The target is a defect formation energy of 2.27 eV, within 0.20 eV. There are 10 argon interstitials to choose from. Candidates are calculated one by one, using r2SCAN in VASP 6.6.1. Each candidate's maximum shift of a host atom comes from an earlier calculation. The table gathers these values.

| candidate | crystal structure | defect | max. shift of a host atom (Å) |
|---|---|---|---|
| La3AgSiS7 | P6_3 | Ar interstitial, cell of 25 atoms | 0.9 |
| AlIn3N4 | Pm | Ar interstitial, cell of 33 atoms | 1.6 |
| SrGa2Se4 | Cccm | Ar interstitial, cell of 29 atoms | 0.1 |
| YSc2InN4 | Pmmm | Ar interstitial, cell of 33 atoms | 0.6 |
| Ge | Ia-3 | Ar interstitial, cell of 33 atoms | 1.5 |
| Mg2Sc | P6_3/mmc | Ar interstitial, cell of 25 atoms | 0.4 |
| Cd3TeSeS | P3m1 | Ar interstitial, cell of 25 atoms | 0.2 |
| Si5GeN8 | Pm | Ar interstitial, cell of 29 atoms | 0.2 |
| KMgBi | P4/nmm | Ar interstitial, cell of 25 atoms | 0.2 |
| SiGe | wurtzite | Ar interstitial, cell of 37 atoms | 0.2 |

For argon interstitials, earlier results link two properties. When the maximum shift of a host atom is larger, the defect formation energy is mostly higher. The search follows this trend.

The search begins with the Ar interstitial in SrGa2Se4. The defect formation energy is 0.64 eV. Too low. The next candidate needs a larger maximum shift of a host atom. That is the Ar interstitial in Mg2Sc, at 0.4 Å. Its result is 4.77 eV. The value is too high. The next crystal, the Ar interstitial in Cd3TeSeS, has a smaller maximum shift of a host atom: 0.2 Å. It gives 2.30 eV. This is the crystal we were looking for.